### Searching films with (10-10) faces that contain oxygen for a target electron affinity

This part records a search among 10 films with (10-10) faces that contain oxygen for an electron affinity of 4.33 eV, within 0.07 eV. Each candidate was calculated on its own with r2SCAN in VASP.

For reference, this table shows the band gap of each candidate from earlier calculations.

```json
[
  {"candidate": "AlInCu2O4(10-10)", "crystal structure": "P-3m1", "film": "10.6 Å", "band gap (eV)": 0.7},
  {"candidate": "AlInO3(10-10)", "crystal structure": "P6_3/mmc", "film": "8.5 Å", "band gap (eV)": 1.9},
  {"candidate": "HfSiO4(10-10)", "crystal structure": "P6_3mc", "film": "5.1 Å", "band gap (eV)": 5.3},
  {"candidate": "GaSiO3(10-10)", "crystal structure": "P-31m", "film": "8.1 Å", "band gap (eV)": 3.8},
  {"candidate": "SiO2(10-10)", "crystal structure": "R32", "film": "4.6 Å", "band gap (eV)": 4.4},
  {"candidate": "Mg3Zn2CdO6(10-10)", "crystal structure": "P31m", "film": "5.0 Å", "band gap (eV)": 2.5},
  {"candidate": "ScAl2GaO6(10-10)", "crystal structure": "P-3m1", "film": "10.9 Å", "band gap (eV)": 3.0},
  {"candidate": "LiGaPb2O6(10-10)", "crystal structure": "P-31m", "film": "18.7 Å", "band gap (eV)": 0.3},
  {"candidate": "YAuO2(10-10)", "crystal structure": "P6_3/mmc", "film": "12.2 Å", "band gap (eV)": 3.0},
  {"candidate": "MgZnO2(10-10)", "crystal structure": "R-3m", "film": "3.5 Å", "band gap (eV)": 1.9}
]
```

The choice of candidates follows earlier results for films with (10-10) faces that contain oxygen: there, those whose band gap is larger mostly have an electron affinity that is smaller.

1. First I calculated Mg3Zn2CdO6(10-10) and got 3.57 eV.
2. To bring the value up, I turned to a crystal with a smaller band gap. That was AlInO3(10-10), at 1.9 eV, which gave 3.96 eV.
3. The result was below the target, so the next run was AlInCu2O4(10-10), with its smaller band gap of 0.7 eV. It gave 4.21 eV.
4. The value lies below the target, so I went on to LiGaPb2O6(10-10), whose band gap is smaller (0.3 eV). It gave 6.24 eV.

After four runs, I stopped the search without a match. Judging from the results so far and the rule that guided the search, the wanted crystal should have a band gap between 0.3 eV and 0.7 eV, but none of the untried candidates lies in that range. The closest result was that of AlInCu2O4(10-10), at 4.21 eV.